Among 12 crystals that contain nitrogen, one is sought whose density equals 9.769 g/cm³ to within 0.400 g/cm³. Calculations with PET-OMAD-S in UPET are made for a single candidate at a time. For each candidate, the mean atomic mass is available in advance, as follows.

| candidate | mean atomic mass (u) |
|---|---|
| TaNb2N3 (C2/m) | 68.13 |
| TaWMoN3 (P3m1) | 83.79 |
| HfNbN2 (R-3m) | 74.85 |
| Ga4P3N (Cm) | 48.23 |
| GaInB6P4N4 (Cm) | 26.83 |
| Ti3CN2 (I4/mmm) | 30.60 |
| Y2Sc2GaN5 (R3m) | 40.75 |
| HfNbV2N4 (P-6m2) | 53.66 |
| Hf5SiN8 (R-3m) | 73.76 |
| TiTaW2N4 (P3m1) | 81.57 |
| GaIn2AsN2 (P3m1) | 67.05 |
| Hf2W3N5 (R-3m) | 97.85 |

Previous results show a tendency, within crystals that contain nitrogen, for a higher mean atomic mass to go with a higher density. This informs the order in which candidates are examined.

TiTaW2N4 is taken first, and its density is 11.342 g/cm³. This is too high, so a crystal with a lower mean atomic mass comes next: HfNbN2, whose mean atomic mass is 74.85 u. It gives 11.379 g/cm³. With HfNbN2 the value drifted away from the target instead of approaching it. This indicates that the mean atomic mass is not the whole story, and the search continues. With the value above the target, a candidate with a lower mean atomic mass is needed, and GaIn2AsN2 (67.05 u) gives 6.326 g/cm³. Drawing a straight line through the two latest results gives a mean atomic mass of about 72.36 u. Hf5SiN8, with 73.76 u, is the nearest of those remaining and gives 10.044 g/cm³. The result is within tolerance of the target, which identifies this as the crystal sought.